Calculations with PBE in VASP are made one candidate at a time to find which of 12 crystals that contain scandium has a band gap of 2.607 eV, within 0.100 eV. The table lists the mean nearest-neighbour distance of the candidates, as obtained in earlier calculations.

| candidate | structure | mean nearest-neighbour distance (Å) |
|---|---|---|
| ScNbN2O | Cmmm | 1.96 |
| LaScPbO4 | I4mm | 2.16 |
| ScAl3N4 | Pmm2 | 1.93 |
| Y2Sc3Al3N8 | Cm | 2.08 |
| ScHfTiCuO6 | R3 | 1.99 |
| YSc2AlN4 | Cccm | 2.21 |
| Y3ScCu4 | Im-3m | 2.97 |
| Sc2HgS4 | P-42m | 2.48 |
| Y2Sc3Al2N7 | Imm2 | 2.18 |
| ScInPN | P3m1 | 2.28 |
| ScV2N2Cl | P-6m2 | 2.08 |
| ScAl5N6 | R3 | 1.92 |

Earlier results for crystals that contain scandium show that a larger mean nearest-neighbour distance mostly comes with a smaller band gap. This trend guides the choice of candidates.

1. The first candidate is ScAl5N6, with a calculated band gap of 3.845 eV.
2. Too high. Moving to a larger mean nearest-neighbour distance, the next candidate is YSc2AlN4 (2.21 Å), with a result of 0.448 eV.
3. Linear estimation from the last two results places the target near a mean nearest-neighbour distance of 2.03 Å. The closest remaining candidate is ScHfTiCuO6, at 1.99 Å, which gives 1.272 eV.
4. This is below the target, so the next candidate has a smaller mean nearest-neighbour distance: ScAl3N4, with a mean nearest-neighbour distance of 1.93 Å. It gives 2.641 eV.

This matches the target within the tolerance, so this crystal is the one sought.